The question is at which strain along [0001] under uniaxial stress the mean nearest-neighbour distance of MgZnCdO3 (P3m1) reaches 2.0349 Å, within 0.0020 Å. Calculations with PBE+D3 in SIESTA are used to answer it. Only the settings 0, +1.5, +3 and +4.5 % were available for the calculations.

At +3 %, the result was 2.0305 Å. Given that stretching a crystal usually moves its atoms apart, a value that is too low indicates on which side the next setting should lie. Accordingly, +4.5 % was chosen and gave 2.0405 Å. The target of 2.0349 Å is bracketed by the results for +3 % and +4.5 %, which are neighbours among the available settings. Both miss the tolerance, so no setting is accepted. The result for +3 % is the closest, at 2.0305 Å. By linear interpolation the target would be reached at about +3.7 %.